Goal: a lattice parameter c of 22.74 Å (within 0.05 Å) for Ti9Nb (P-6m2), to be reached by adjusting the pressure. All runs used PBEsol in VASP. Runs were possible only at 0, 5, 10 and 20 GPa.

The first run, at 0 GPa, gave 23.24 Å. So far the result was too high. It is known that pressure usually shortens the lattice parameters. On that basis 10 GPa was chosen next. It gave 22.73 Å. That met the target within the tolerance. The search was closed after two runs. Between the runs, interpolation gave about 9.80 GPa as the setting for exactly 22.74 Å.